The goal is to find which of 16 crystals that contain hafnium has a formation energy of −2.99 eV/atom, within 0.10 eV/atom. The formation energy is calculated with PBE in SIESTA, one candidate at a time.

The table below lists the mean nearest-neighbour distance of each candidate. These values come from earlier calculations.

| candidate | mean nearest-neighbour distance (Å) |
|---|---|
| HfTi2WC4 (C2/m) | 2.1860 |
| Hf3Ti3Al2Pt (Amm2) | 2.7580 |
| Ca2HfNbO6 (P4/mmm) | 2.1917 |
| Hf5Si3 (P6_3/mcm) | 2.7213 |
| HfTi3Si4 (Pmmm) | 2.6450 |
| ZrHfO4 (I-4m2) | 2.0783 |
| HfWMoC2 (R3m) | 2.1629 |
| Sr4ZrHf2SnO12 (P2/m) | 2.1831 |
| HfMoO5 (C2) | 1.8894 |
| Hf4TaNb3Re4 (P2/m) | 2.8343 |
| HfGe2N4 (Pm) | 1.9000 |
| HfTaNi6 (P-6m2) | 2.5284 |
| HfSiO4 (I4_1/amd) | 1.7274 |
| SrHfO3 (Imma) | 2.1841 |
| Hf2Ti2CN3 (Pmm2) | 2.1898 |
| HfMo2N3 (Cm) | 2.1899 |

Among crystals that contain hafnium, a larger mean nearest-neighbour distance mostly goes with a higher formation energy. This is known from earlier results. It helps us choose the next candidate.

1. The search begins with SrHfO3. Its formation energy is −3.45 eV/atom.
2. This is too low. The next choice is Ca2HfNbO6, which has a larger mean nearest-neighbour distance of 2.1917 Å. Its result is −3.05 eV/atom.

The result lies within the tolerance. This crystal is the answer, found after two runs.